There are 9 candidates, all crystals that contain nitrogen. The goal is a Debye temperature of 582.4 K, with a tolerance of 10.0 K. Calculations use PET-OMat-S in UPET, one crystal at a time.

For every candidate, the mean atomic mass is already known:

| candidate | mean atomic mass (u) |
|---|---|
| Sc4InN5 (R-3m) | 36.47 |
| Zr3Ta2CN4 (Amm2) | 70.36 |
| HfTiV2C2N2 (P4/mmm) | 47.53 |
| HfTi5N6 (P2/m) | 41.82 |
| CdNi3N (Pm-3m) | 60.50 |
| Ti4NbN5 (Immm) | 35.44 |
| Zr2CrCN2 (P-3m1) | 45.74 |
| NbCrN2 (P3m1) | 43.23 |
| YSc2In2N5 (I4mm) | 47.85 |

For crystals that contain nitrogen, mean atomic mass and Debye temperature tend to move in opposite directions. Earlier results show a higher mean atomic mass mostly paired with a lower Debye temperature. This steers the choice. First up: HfTi5N6, with a calculated Debye temperature of 715.3 K. That is too high. The next candidate has a higher mean atomic mass: HfTiV2C2N2, at 47.53 u. It gives 728.6 K. HfTiV2C2N2 breaks the rule of thumb. Its result lies further from the target. So the mean atomic mass is not all that counts. Since the value lies above the target, CdNi3N follows, with its higher mean atomic mass of 60.50 u. It yields 403.3 K. The result is too low. Next is YSc2In2N5, with a lower mean atomic mass (47.85 u). It gives 577.9 K. This is the crystal that was looked for. The search took four runs.